The aim is to find which of 10 nitrogen-doped crystals has a gap between filled and empty levels of 0.736 eV, to within 0.040 eV. The gap between filled and empty levels is calculated with PBE in the unnamed plane-wave code, one candidate at a time. Values of the change in volume per atom for all candidates, obtained in earlier calculations, are collected in the table below.

| candidate | crystal structure | defect | change in volume (%) |
|---|---|---|---|
| HfSiO4 | I4_1/amd | N-doped, cell of 36 atoms | 0.64 |
| MnAlO3 | P-1 | N-doped, cell of 30 atoms | −1.04 |
| PbTiO3 | Cmm2 | N-doped, −2.4% biaxial strain in the (110) plane, cell of 40 atoms | 0.18 |
| ZrHfSi2O8 | I-4 | N-doped, cell of 24 atoms | 0.83 |
| ZnAlInSe4 | I-4 | N-doped, cell of 35 atoms | −2.46 |
| RbNaH2O2 | Pm | N-doped, +1% biaxial strain in the (001) plane, cell of 36 atoms | −0.01 |
| V2Cd2O7 | C2/m | N-doped, cell of 33 atoms | 0.32 |
| Cu2O | Pn-3m | N-doped, cell of 24 atoms | −0.53 |
| SnSO | P2_13 | N-doped, cell of 48 atoms | 0.10 |
| ZnCr2O4 | I4_1/amd | N-doped, cell of 28 atoms | −0.35 |

In earlier results for nitrogen-doped crystals, a larger gap between filled and empty levels was mostly found where the change in volume per atom was larger. This relation, limited to nitrogen-doped crystals, is used to select candidates.

The first calculation, for N-doped MnAlO3, yields 0.661 eV. That falls short, so the next candidate is N-doped ZnCr2O4, with a larger change in volume per atom of −0.35 %. The calculation gives 0.120 eV. With N-doped ZnCr2O4 the result moves the wrong way, so the change in volume per atom is only a rough guide. The search continues from here. Since the result falls short of the target, N-doped ZrHfSi2O8 is chosen next for its larger change in volume per atom of 0.83 %. Its value is 1.011 eV. A straight line through the last two results puts the target at a change in volume per atom of about 0.47 %. Of the candidates left, N-doped V2Cd2O7 comes closest (0.32 %), and it gives 0.201 eV. The last two results, taken on a straight line, point to a change in volume per atom of about 0.66 %. Of those still untried, N-doped HfSiO4 (0.64 %) lies closest, and it gives 0.715 eV. The crystal sought has therefore been found, after five runs.